Search over biaxial strain in the (010) plane for K8LiAlP4 (C2/m). Target volume per atom: 36.5 Å³ ± 0.1 Å³. Method PBE, program VASP. The available settings are 0, +0.5, +1 and +1.5 %, and no others can be run.

Starting at +1.5 %: 37.1 Å³.
Current result: too high. Because stretching a crystal usually gives it more volume, +0.5 % is the setting to try next. The run gives 36.5 Å³.
Close enough to the target of 36.5 Å³. Search finished.